# Screening crystals that contain gallium for a chosen elastic constant C11

We search 11 crystals that contain gallium for one with an elastic constant C11 of 69.0 GPa, within 8.0 GPa. Each candidate is calculated separately with PET-OMAD-S in UPET.

Earlier calculations provide the following values of mean nearest-neighbour distance for the candidates.

| candidate | mean nearest-neighbour distance (Å) |
|---|---|
| Ga2CS (R3m) | 2.0641 |
| Ga2CuSiN4 (P-6m2) | 1.8866 |
| ZnGaInTe4 (I-4) | 2.6674 |
| Li3Ga2 (R-3m) | 2.6428 |
| LiGaS2 (I-42d) | 2.3117 |
| Ga2In3As3P2 (R3m) | 2.4854 |
| Ga3InSb3N (R3m) | 2.2917 |
| GaAg (CsCl type) | 2.7955 |
| AlGa3In2N6 (P3m1) | 1.9623 |
| AlGa4P5 (R3m) | 2.3562 |
| Ga4SbAsP2 (I-42m) | 2.4226 |

We use a trend from earlier results for crystals that contain gallium: where the mean nearest-neighbour distance is larger, the elastic constant C11 is mostly lower.

1. For Ga2CS, the first candidate, the elastic constant C11 is 211.9 GPa.
2. This is too high, so we pick a crystal with a larger mean nearest-neighbour distance: Ga2In3As3P2, at 2.4854 Å. It gives 107.2 GPa.
3. From the last two results, a straight line gives about 2.6391 Å for the mean nearest-neighbour distance. We take Li3Ga2 (2.6428 Å) and get 98.2 GPa.
4. Too high. Next is GaAg, whose mean nearest-neighbour distance is larger, at 2.7955 Å. The result is 63.2 GPa.

The result meets the target of 69.0 GPa, so this is our crystal.